The task is to pick from 12 crystals that contain indium the one whose maximum zone-centre phonon frequency without LO shift is 575.3 cm⁻¹, to within 10.0 cm⁻¹. Each candidate in turn is calculated with PW91, using SIESTA 5.4.2. From earlier calculations, the candidates have these bulk moduli:

```
candidate           bulk modulus (GPa)
ScInN2 (P4/mmm)                 174.23
GaIn2Sb3 (Imm2)                  40.07
InAs (zinc blende)               49.39
InBSbAs (P3m1)                   61.03
AlInBi2 (Amm2)                   42.69
InP (zinc blende)                59.19
TaInO2 (P-6m2)                  104.04
InN (zinc blende)               111.55
MgZnIn4O8 (F-43m)               135.09
In2SbP (R3m)                     45.17
AlIn2Sb2P (P3m1)                 46.29
AlIn2SbAs2 (I-4m2)               49.39
```

Earlier results for crystals that contain indium link the two properties: a higher bulk modulus usually means a higher maximum zone-centre phonon frequency without LO shift. We use this to choose.

First comes AlInBi2, with a result of 164.2 cm⁻¹.

The value is too low. Next comes MgZnIn4O8, whose bulk modulus is higher, at 135.09 GPa. It gives 567.5 cm⁻¹.

The target was 575.3 cm⁻¹, and this crystal meets it. We stop after two runs.